# Selecting among films with (001) faces by ionisation energy

Among 10 films with (001) faces, we seek one whose ionisation energy is 4.3 eV within 0.1 eV, calculating candidates one by one with r2SCAN in the unnamed code. The calculations rest on structures relaxed earlier with PBEsol.

Values of the band gap, known from earlier calculations, are given for each candidate in the table below.

| candidate | crystal structure | film | band gap (eV) |
|---|---|---|---|
| GeTe(001) | P4/nmm | 8.8 Å | 0.528 |
| BeInN(001) | Cmce | 5.0 Å | 0.990 |
| HfGeO4(001) | I4_1/a | 10.5 Å | 4.426 |
| Ge(001) | Cmcm | 19.8 Å, H-capped | 0.482 |
| Hf2SO3(001) | – | 10 Å, S at the surface | 3.099 |
| ZrS2(001) | P2_1/c | 15.6 Å | 1.226 |
| SrNiO2(001) | Cmcm | 7.4 Å | 0.634 |
| SnO2(001) | rutile | 8.0 Å | 1.118 |
| HfO2(001) | – | 10 Å, O at the surface | 4.185 |
| NiP2(001) | Pa-3 | 5.4 Å | 0.322 |

Earlier results show a trend among films with (001) faces: the band gap and the ionisation energy mostly rise together, so a larger band gap points to a higher ionisation energy. The candidates are chosen accordingly.

First, HfGeO4(001) is calculated, giving an ionisation energy of 7.9 eV.

Since the result exceeds the target, the next choice is BeInN(001), whose band gap of 0.990 eV is smaller. It yields 4.3 eV.

This crystal meets the target of 4.3 eV, so the search ends after two runs.